**Lattice parameter b of Co2NiSi6 (Immm) as a function of pressure**

At what pressure does the lattice parameter b of Co2NiSi6 (Immm) come to 5.1851 Å, within 0.0060 Å? Calculations with PET-OMAD-S in UPET answer this. Results are available solely for 0, 5, 10, 15 and 20 GPa.

A first calculation at 0 GPa yields 5.3304 Å.

The result is too high, and because pressure usually shortens the lattice parameters, the correction points toward 10 GPa. The run there gives 5.2371 Å.

By a straight line through the two latest runs, the target lies at about 15.6 GPa, so 15 GPa is next, giving 5.1991 Å.

Going further in the same direction, the run at 20 GPa gives 5.1671 Å.

No available setting reaches the target of 5.1851 Å. The neighbouring settings 15 GPa and 20 GPa give results on either side of it, but neither lies within the tolerance. The closest is 15 GPa, with 5.1991 Å, and a straight line between the two results reaches the target at about 17.2 GPa.